This section determines the biaxial strain in the (001) plane at which the maximum zone-centre phonon frequency without LO shift of PdTe (rock salt) equals 144.44 cm⁻¹ to within 0.40 cm⁻¹, using r2SCAN calculations in VASP. The set of settings at which runs are possible is limited to 0, +0.5, +1 and +1.5 %.

The first run, at 0 %, gives 138.89 cm⁻¹. The search began at an extreme of the available settings. The value obtained there was too low, which leaves only settings on one side. Of these, +0.5 % is taken next and gives 141.60 cm⁻¹.

Linear estimation from the last two results places the target near +1.02 %. The closest setting available is +1 %, where the value is 144.35 cm⁻¹. The target, 144.44 cm⁻¹, is thus reached within the tolerance after three runs.